The aim is to find which of 9 crystals that contain molybdenum has a formation energy of -0.71 eV/atom, to within 0.04 eV/atom. The formation energy is calculated for one candidate at a time with LDA in VASP 6.6.1.

Earlier calculations give the following values of mean nearest-neighbour distance for the candidates.

```json
[
  {"candidate": "CrWMo2N4", "structure": "P-3m1", "mean nearest-neighbour distance (Å)": 2.102},
  {"candidate": "MoTeSe", "structure": "R3m", "mean nearest-neighbour distance (Å)": 2.576},
  {"candidate": "WMo3N4", "structure": "P3m1", "mean nearest-neighbour distance (Å)": 2.138},
  {"candidate": "TaNbWMo3", "structure": "Cmm2", "mean nearest-neighbour distance (Å)": 2.714},
  {"candidate": "TaNbAlMo3", "structure": "Cmm2", "mean nearest-neighbour distance (Å)": 2.691},
  {"candidate": "Hf2WMoO10", "structure": "Pm", "mean nearest-neighbour distance (Å)": 1.879},
  {"candidate": "HfNbMo2N4", "structure": "P3m1", "mean nearest-neighbour distance (Å)": 2.147},
  {"candidate": "NaMoS3", "structure": "cubic perovskite", "mean nearest-neighbour distance (Å)": 2.523},
  {"candidate": "NbMoCN", "structure": "Pm", "mean nearest-neighbour distance (Å)": 2.157}
]
```

For crystals that contain molybdenum, previous results indicate that the formation energy is mostly higher where the mean nearest-neighbour distance is larger, and the search makes use of this. First to be calculated is TaNbAlMo3, with a formation energy of -0.11 eV/atom. Since the result is above the target, MoTeSe is chosen next for its smaller mean nearest-neighbour distance of 2.576 Å. Its result is -0.48 eV/atom. A straight line through the two most recent results gives an estimated mean nearest-neighbour distance of 2.505 Å for the target. NaMoS3, whose mean nearest-neighbour distance of 2.523 Å is the nearest available, gives -0.59 eV/atom. This is too high, so a crystal with a smaller mean nearest-neighbour distance comes next: NbMoCN, whose mean nearest-neighbour distance is 2.157 Å. It gives -0.72 eV/atom. That matches the target of -0.71 eV/atom to within tolerance, so this crystal is the one sought, found after four runs.